## Search over biaxial strain in the (100) plane for a chosen mean nearest-neighbour distance in GeO2 (rutile)

The aim is to find the biaxial strain in the (100) plane at which the mean nearest-neighbour distance of GeO2 (rutile) reaches 1.922 Å, to within 0.002 Å. The mean nearest-neighbour distance is calculated with MACE-MPA-0 in MACE 0.3.16. Calculations are available only at the following settings: -1, 0, +1 and +2 %.

Starting at 0 %, the result is 1.899 Å. It is known that stretching a crystal usually moves its atoms apart. With the current value too low, the next run therefore uses +1 % and returns 1.910 Å. On a straight line through the two latest runs, the target falls at about +2.1 %. At +2 %, the nearest setting, the value is 1.921 Å. The result agrees with the target of 1.922 Å within the tolerance, so the search stops here.